For CdTe (wurtzite), the share of Cd replaced by Al is sought that gives a lattice parameter a of 4.5851 Å to within 0.0040 Å. Each setting is evaluated with PBEsol in VASP. Calculations are available only at 0, 5.56, 12.5 and 25 %, so the question can be answered only for these settings.

For the first run, at 5.56 %, the value obtained is 4.6097 Å. Too high a value after one run leaves the direction open, so 12.5 % is tried next and gives 4.6203 Å.

The last step went the wrong way, so the next run is made on the other side, at 0 %. The result is 4.5852 Å. Since the target of 4.5851 Å is met within the tolerance, the search stops here.

The following table collects every run described in this article, arranged in the sequence in which it was performed.

| share replaced (%) | a (Å) |
|---|---|
| 5.56 | 4.6097 |
| 12.5 | 4.6203 |
| 0 | 4.5852 |